At which thickness of a film with (11-20) faces does the work function of WP (WC type) reach 4.549 eV, within 0.009 eV? To answer this I ran calculations with revPBE in SIESTA. For the structures themselves, I relied on an earlier relaxation with PBEsol. As it stands, we can compute results at 4.8, 6.4, 8 and 9.6 Å and at no other settings.

The first run, at 6.4 Å, gave 4.401 eV.

This value is too low. As one run does not show which way to go, I tried 9.6 Å next, which gave 4.547 eV. As this is within the tolerance, no further runs were needed. The search took two runs in total.